Finding the thickness of a film with (100) faces at which Zn5Te2S3 (C2) reaches a given minimum direct gap

To find the thickness of a film with (100) faces that gives Zn5Te2S3 (C2) a minimum direct gap of 1.472 eV within 0.060 eV, I ran PBE calculations in SIESTA. The geometries come from a prior relaxation with PBEsol. The setup allows runs at 4.5, 8.9, 13.4 and 17.8 Å and at no other settings.

I started at 17.8 Å, which gives 1.263 eV.

With the first run at the limit of the range giving a value that was too low, every remaining setting lies on one side of it. Next in line was 13.4 Å, which gave 1.306 eV.

Still short of the target in the right direction. A run at 8.9 Å, further on, gives 1.444 eV.

The result is within the tolerance. The search is finished after three runs.